# Finding a target formation energy among crystals that contain lanthanum

Using SevenNet-0 in SevenNet, we calculate the formation energy of 11 crystals that contain lanthanum one at a time until one reaches -2.8160 eV/atom, within 0.1000 eV/atom. The next table collects the volume per atom for each candidate, as found in earlier calculations.

| candidate | structure | volume per atom (Å³) |
|---|---|---|
| LaAlO3 | P3m1 | 14.121 |
| LiLaSnP2 | Pmmm | 21.798 |
| LaTaSn2O6 | Pmm2 | 17.557 |
| La4AlCuO8 | C2/m | 13.850 |
| La2AgSi3Ge3 | Amm2 | 21.946 |
| La2Pd4AsP3 | Amm2 | 18.427 |
| LaAgTe2 | R-3m | 31.545 |
| LaCN2F | Cmcm | 13.470 |
| La2LuYO6 | P3m1 | 14.853 |
| NaLaHf2O6 | Amm2 | 13.941 |
| La2ScAlO6 | C2/m | 12.324 |

Earlier results on crystals that contain lanthanum point to a trend: where the volume per atom is larger, the formation energy is mostly higher. This trend guides the choice. We start with La2Pd4AsP3, whose formation energy comes out at -0.9962 eV/atom. We need a lower value, so we choose La2ScAlO6, with a smaller volume per atom of 12.324 Å³. Its result is -3.4416 eV/atom. We fit a straight line to the last two results and read off a volume per atom of about 13.885 Å³. Next is La4AlCuO8, whose volume per atom of 13.850 Å³ is closest. It gives -2.9683 eV/atom. Linear estimate: a volume per atom of about 14.341 Å³. Among the remaining crystals, LaAlO3 (14.121 Å³) comes nearest, and its result is -2.8136 eV/atom. The result lies within the tolerance of the target, which makes this the crystal we seek.